Adjustment of biaxial strain in the (010) plane to set the maximum atomic spin moment of Fe2NiPt (Pmmm)

At what biaxial strain in the (010) plane does the maximum atomic spin moment of Fe2NiPt (Pmmm) equal 2.714 μB to within 0.004 μB? This is determined by PBEsol calculations in Quantum ESPRESSO 7.5. Runs can be performed at -1.6, -0.8, 0, +0.8 and +1.6 %, and at no other setting.

At 0 % the calculation yields 2.730 μB. Result above target, direction unknown. Second run at +1.6 %: 2.779 μB. A straight line through the last two runs reaches the target at about -0.52 %. The nearest available setting is -0.8 %, which gives 2.712 μB. With this result the target of 2.714 μB is reached within the tolerance, and the search stops.

All runs described above are listed below in the order in which they were made.

| strain (%) | max. spin moment of an atom (μB) |
|---|---|
| 0 | 2.730 |
| 1.6 | 2.779 |
| -0.8 | 2.712 |